Target: a formation energy of −1.5886 eV/atom (tolerance 0.0200 eV/atom) for Cs4ZrHfI12 (R-3m), to be reached by adjusting the share of I replaced by Br. Method PET-OMat-S+D3(BJ), code UPET. The available settings are 0, 33.3, 41.7, 91.7 and 100 %, and runs at any other setting are not possible.

Starting at 91.7 % gives −1.9392 eV/atom. Too low. To find the direction, a second run follows at 33.3 %, giving −1.7069 eV/atom. A straight line through the last two runs reaches the target at about 3.6 %. The nearest available setting is 0 %, which gives −1.5791 eV/atom. That meets the target of −1.5886 eV/atom. Search complete.